The question is which of 8 sheets that contain sulfur reaches an effective hole mass of 1.143 mₑ to within 0.040 mₑ. Candidates are calculated one after another with PBE in CP2K 2026.2. No relaxation was performed at this stage. The structures had already been relaxed with r2SCAN+D3(BJ).

The table below lists the minimum direct gap of each candidate, taken from earlier calculations.

```
candidate          form  minimum direct gap (eV)
Hf2TiS6    single layer                     0.67
W3SeS5         2 layers                     1.49
PtSn2Se5S  single layer                     1.63
W2MoS6         2 layers                     1.23
WMoSe2S2       2 layers                     1.58
WMoS4      single layer                     1.77
HfSeS          2 layers                     1.05
WMo2Se3S3      2 layers                     1.33
```

Within sheets that contain sulfur, the minimum direct gap and the effective hole mass have so far tended to rise together, those with a larger minimum direct gap mostly having a larger effective hole mass. This informs the selection. First to be calculated is Hf2TiS6, with 0.221 mₑ. The result falls short of the target. The next candidate therefore has a larger minimum direct gap: HfSeS (1.05 eV), which gives 0.216 mₑ. Deviation from the rule for HfSeS: result further from target. The minimum direct gap is not all that counts. Search continued. Since the value lies below the target, W3SeS5 is chosen for its larger minimum direct gap of 1.49 eV. Its result is 1.033 mₑ. A straight line through the last two results puts the target at a minimum direct gap of about 1.55 eV. Of the remaining candidates, WMoSe2S2 (1.58 eV) comes nearest, and it gives 1.130 mₑ. This is the crystal that was sought, and the search ends.